## Finding the strain along [111] under uniaxial stress that gives SrLiTiH6 (F-43m) a set volume per atom

Goal: a volume per atom of 12.026 Å³ ± 0.004 Å³ for SrLiTiH6 (F-43m), by varying the strain along [111] under uniaxial stress. Calculations: PBEsol, GPAW 26.7.0. Runs are possible only at -3, -2, -1 and 0 %.

A first run at -2 % yields 12.000 Å³. So far the value is too low, and stretching a crystal usually gives it more volume. This points to 0 %, giving 12.071 Å³. Drawing a straight line through the last two results gives roughly -1.3 %. The closest setting, -1 %, yields 12.029 Å³. This matches 12.026 Å³ within the tolerance. The search ends after three runs.

The table lists every run above in order of execution.

```json
[
  {"strain (%)": -2, "volume per atom (Å³)": 12.000},
  {"strain (%)": 0, "volume per atom (Å³)": 12.071},
  {"strain (%)": -1, "volume per atom (Å³)": 12.029}
]
```